I want to find the pressure at which the density of FeSe (Cmme) reaches 6.9 g/cm³, within 0.1 g/cm³, using LDA calculations in CP2K. For this, I am restricted to runs at 0, 1, 2 and 4 GPa.

Starting at 0 GPa, I get 6.3 g/cm³. So far the result is too low. I know that pressure raises the density, so the next setting to try was 2 GPa. It gave 6.7 g/cm³. The last step went the right way but not far enough, so I went further, to 4 GPa. It gives 6.9 g/cm³. Close enough to 6.9 g/cm³. Search done.